The aim is to find which of 8 films that contain copper has a work function of 4.410 eV, within 0.030 eV. The work function is calculated for one candidate at a time with PBE in GPAW.

Values of mean nearest-neighbour distance from earlier calculations are available for all candidates and are given below.

```
candidate	crystal structure	film	mean nearest-neighbour distance (Å)
TiZn2Cu(110)	–	8 Å, Ti at the surface	2.6587
Al2CuAg2(001)	C2/m	13.9 Å	2.6955
Cu2AgSn(010)	P2_1/m	4.5 Å	2.6763
YCu(110)	–	7 Å, Y at the surface	2.9293
Ni2Cu3(001)	C2/m	8.0 Å	2.4495
CuAu(010)	C2/m	5.5 Å	2.6723
CuPt(10-10)	R-3m	5.5 Å	2.5956
Al2NiCu(110)	P4/mmm	8.3 Å	2.4931
```

In selecting candidates, use was made of the observation that films that contain copper with a larger mean nearest-neighbour distance mostly have a smaller work function, according to earlier results.

The first candidate is CuAu(010), with a calculated work function of 4.673 eV. Since the result is too high, Al2CuAg2(001) is chosen next for its larger mean nearest-neighbour distance of 2.6955 Å. Its calculated value is 4.064 eV. Since the result is too low, Cu2AgSn(010) is chosen next for its smaller mean nearest-neighbour distance of 2.6763 Å. Its calculated value is 4.420 eV. As the result lies within the tolerance, the search ended with this crystal.